The question is which of 13 crystals that contain lutetium has a longitudinal speed of sound of 2.65 km/s, within 0.10 km/s. Candidates were calculated one after another with PBEsol using the unnamed code.

Values of the mean nearest-neighbour distance, obtained in earlier calculations, are available for all candidates and are listed below.

```
candidate,structure,mean nearest-neighbour distance (Å)
LiLu,CsCl type,3.1009
LuRu3Si2,P6/mmm,2.5209
LuAl2GaO6,R3,1.9269
LuBi2ClO4,P4/mmm,2.3711
NaLuRhSb,F-43m,2.8880
LuBiO4,C2/c,2.0931
Lu4SO5,C2,2.1915
LuYTa2O8,C2,1.9582
LuZrN2,R-3m,2.2930
LuTa2InO8,P2,1.9635
LaLu,WC type,3.5142
Lu3YO6,R3,2.1777
Lu2O3,P-4m2,2.2065
```

In the search, use was made of the tendency, seen in earlier results for crystals that contain lutetium, of a larger mean nearest-neighbour distance to go mostly with a lower longitudinal speed of sound.

The search was begun with LuAl2GaO6, for which 6.98 km/s was obtained. The target having been exceeded, LiLu was chosen for its larger mean nearest-neighbour distance of 3.1009 Å. Its calculation gave 3.15 km/s. This result is too high, so a candidate with a larger mean nearest-neighbour distance was taken next: LaLu, with a mean nearest-neighbour distance of 3.5142 Å. It gave 2.63 km/s. With this, the sought crystal was found after three runs in total.